## Target lattice parameter a of CoSb6Te2 (P-62m): scan over pressure

Calculations with LDA in VASP were run for CoSb6Te2 (P-62m) to find the pressure giving a lattice parameter a of 8.1766 Å, within 0.0070 Å. Runs were limited to 0, 1, 2, 3 and 4 GPa, and the answer was sought among these settings only.

The search began with a run at 0 GPa and a result of 8.2513 Å.

The next setting followed from physics: pressure usually shortens the lattice parameters. As the value was too high, we ran 2 GPa, which gave 8.1762 Å. This met the requirement, and no further runs were made.